Task: among 9 crystals with the rutile structure, find one with a band gap of 8.2 eV ± 0.2 eV. Candidates are calculated one by one with PBE0@PBE in GPAW 26.7.0. Geometries: relaxed earlier with PBEsol. The mean atomic mass, already known, is listed for each candidate:

| candidate | mean atomic mass (u) |
|---|---|
| CdF2 | 50 |
| PbI2 | 154 |
| PbBr2 | 122 |
| SiO2 | 20 |
| PbCl2 | 93 |
| ZnF2 | 34 |
| SnF2 | 52 |
| HfO2 | 70 |
| MgF2 | 21 |

Previous results show that, for crystals with the rutile structure, the mean atomic masses and band gaps mostly move in opposite directions: a higher mean atomic mass goes with a smaller band gap. The choice was made accordingly.

Starting with HfO2, a band gap of 6.6 eV is obtained. The value falls short of the target. A lower mean atomic mass is chosen, that of ZnF2 (34 u), giving 6.9 eV. To raise the value, SiO2 is calculated (mean atomic mass 20 u, lower): 8.3 eV. This matches the target within the tolerance, and the search ends with this crystal.